Which biaxial strain in the (100) plane gives TiNbSi2Ge2 (C2) a strain normal to the plane of -0.70 %, within 0.07 %? We answer this with PBE calculations in GPAW. We restrict the search to -1.6, -0.8, +0.8 and +1.6 %, since these are the only settings at which a run is possible.

We begin at -0.8 %, which gives 0.35 %. The value so far is too high. Since a crystal that is stretched in a plane usually gets thinner across it, we move to +0.8 %, which gives -0.34 %. A linear estimate from the last two runs points to about +1.63 %. We run at +1.6 %, the closest setting we have, and get -0.68 %. That value lies close enough to the target, -0.70 %, and we stop after three runs.